The lattice parameter b of SiGe (Pm) should come to 4.085 Å, within 0.007 Å. The question is which share of Ge replaced by Sn achieves this, and GFN1-xTB calculations in tblite settle it. Runs were possible at a fixed set of values, namely 0, 25, 50 and 75 %.

A first run at 50 % returns 4.119 Å. The result lies above the target. A second run, at 0 %, is needed to find the direction. It yields 4.033 Å.

Drawing a straight line through the last two results points to about 30 %. The closest setting we can use is 25 %. It gives 4.087 Å. That is within the tolerance, so the search ends here.